At which biaxial strain in the (110) plane does the volume per atom of ScVO4 (I4_1/amd) come to 11.31 Å³, within 0.03 Å³? The question is addressed by calculations with PBEsol, carried out in Quantum ESPRESSO 7.5. Calculations are available only at -3, -1.5, 0, +1.5 and +3 %, so the question can be answered only for these settings.

The search begins at 0 %, where the result is 11.61 Å³. It is known that stretching a crystal usually gives it more volume. With the current value too high, the search therefore continues at -1.5 %, where the result is 11.47 Å³. According to a linear estimate from the last two runs, the target lies at about -3.2 %. A run at the nearest available setting, -3 %, gives 11.33 Å³. That value is acceptable, and the search is complete.

All calculations made in the course of the search appear in the following table, in chronological order.

| strain (%) | volume per atom (Å³) |
|---|---|
| 0 | 11.61 |
| -1.5 | 11.47 |
| -3 | 11.33 |